Aim: find the share of Sc replaced by Al at which ScN (rock salt) has a volume per atom of 10.93 Å³, within 0.10 Å³, using LDA in VASP. Calculations can be done at 0, 25, 50, 75 and 100 % and at no other settings.

The first run, at 100 %, gives 8.11 Å³. The opening run took the outermost setting and fell short of the target. This leaves a single direction open. Moving to 75 % gives 8.99 Å³. Drawing a straight line through the last two results puts the target near 20 %. The closest available setting is 25 %, which gives 10.36 Å³. A straight line through the two latest runs hits the target at about 4 %. At 0 %, the nearest available setting, the result is 10.91 Å³. With this result inside the tolerance, the search is complete.